Biaxial strain in the (001) plane needed for a given mean nearest-neighbour distance in NaLi2TiCuSe4 (P-42m)

The aim is to find the biaxial strain in the (001) plane at which NaLi2TiCuSe4 (P-42m) has a mean nearest-neighbour distance of 2.4872 Å, within 0.0010 Å. Method: PET-MAD-S 1.6 in UPET. Calculations can be done at -3, -2, -1 and 0 % and at no other setting.

Starting at −2 % gives 2.4793 Å. The current value is too low. It is known that stretching a crystal usually moves its atoms apart. This points to 0 %, and the run there gives 2.4957 Å.

The last two results, joined by a straight line, hit the target at about −1.0 %. A run at −1 %, the nearest setting, gives 2.4874 Å. That result is close enough to 2.4872 Å. The search stops after three runs.